Using PBEsol in GPAW 26.7.0, we work through 12 films that contain magnesium, one at a time, in search of an ionisation energy of 6.36 eV within 0.10 eV. Previous calculations already determine the band gap for every candidate, which the table summarises.

| candidate | crystal structure | film | band gap (eV) |
|---|---|---|---|
| MgCdS2(11-20) | P3m1 | 8.2 Å | 2.47 |
| MgSnO3(001) | C2/m | 18.1 Å | 1.97 |
| MgZnO2(100) | Pmn2_1 | 9.8 Å | 2.10 |
| MgPbO2(100) | P4/nmm | 8.0 Å | 1.78 |
| KMg3In2Bi3(100) | – | 7 Å, In at the surface | 0.17 |
| MgTe2(110) | Pa-3 | 12.4 Å | 0.89 |
| Mg2Sn(111) | antifluorite | 11.7 Å | 0.21 |
| SrMgO2(001) | Pnma | 10.8 Å | 2.90 |
| Mg2Cd3Te3Se2(010) | Cm | 8.9 Å | 1.83 |
| MgCdTe2(110) | I-42d | 9.1 Å | 1.98 |
| Mg2AsI(11-20) | P3m1 | 4.1 Å | 1.33 |
| CaMgO2(10-10) | R-3m | 4.6 Å | 1.77 |

Earlier results for films that contain magnesium show that those with a larger band gap mostly have a higher ionisation energy. This guides the choice of candidates.

The first candidate is Mg2Cd3Te3Se2(010), and its ionisation energy comes out as 5.64 eV. The result is too low. A larger band gap points to MgZnO2(100), with 2.10 eV, and the calculation gives 5.76 eV. The value falls short of the target, so we move to MgCdS2(11-20), whose band gap of 2.47 eV is larger. It gives 6.37 eV. The calculation for MgCdS2(11-20) gives 6.37 eV, which meets the target. The search takes three runs.